## Tuning the ionisation energy of GeSnSeS (single layer): a search over strain along a shortest lattice vector under uniaxial stress

This entry records a search for the strain along a shortest lattice vector under uniaxial stress that brings the ionisation energy of GeSnSeS (single layer) to 4.720 eV, with a tolerance of 0.009 eV. Each run uses WC in GPAW 26.7.0. The crystal structures were relaxed beforehand with PBEsol. Runs can be carried out at -1, 0, +1 and +2 %, and nowhere in between.

The search begins at 0 %, which gives 4.662 eV. The result falls short of the target, and a second point is needed to see which way to go. At −1 % the value is 4.603 eV.

The last two runs, joined by a straight line, reach the target at approximately +1.0 %. The next run is therefore at +1 %, which gives 4.723 eV. The result is within the tolerance, and no further runs are needed.